The task: find the biaxial strain in the (001) plane at which Mn2Fe3 (Fmmm) has a net spin moment per atom of 1.493 μB, give or take 0.004 μB. Each trial is an optB88-vdW calculation run in SIESTA 5.4.2. A relaxation with PBEsol provided the crystal structures for these calculations. For this exercise, a calculation can be done at -3.6, -2.4, -1.2 and 0 %, but not in between or beyond these values.

Run one is at 0 % and yields 1.546 μB. We began at one end of the range and got a value above the target. The search can only continue in one direction now. Trying -1.2 % gives 1.517 μB. The last two runs define a straight line that meets the target at around -2.2 %. At -2.4 %, the closest setting, we get 1.492 μB. This meets the target of 1.493 μB within the tolerance, which took three runs in all.